Choosing the share of N replaced by C that gives ZrN (NiAs type) a wanted mean nearest-neighbour distance

This search concerns ZrN (NiAs type) and its mean nearest-neighbour distance. The target is 2.316 Å, with a tolerance of 0.003 Å. The setting to vary is the share of N replaced by C, and the runs use MACE-MPA-0 in MACE. We can run calculations at the following settings only: 0, 33.3, 66.7, 83.3 and 100 %.

We begin with a run at 66.7 %. This gives 2.334 Å. This value is too high. One run does not show which way to go. A second run is therefore made at 83.3 %. It gives 2.338 Å. The last step went the wrong way. The next run is at 33.3 %, on the other side. It gives 2.322 Å. By a linear estimate, the target lies at about 15 %. We take the nearest available setting, 0 %. The result is 2.308 Å. Between 0 % and 33.3 % the result passes the target of 2.316 Å. Neither of these neighbouring settings lands within the tolerance. There is no further setting between them. The closest is 33.3 %, giving 2.322 Å. Linear interpolation places the target at about 19 %.

The following table collects every run described so far. The rows follow the order of the calculations.

```
share replaced (%)  mean nearest-neighbour distance (Å)
66.7                                              2.334
83.3                                              2.338
33.3                                              2.322
0                                                 2.308
```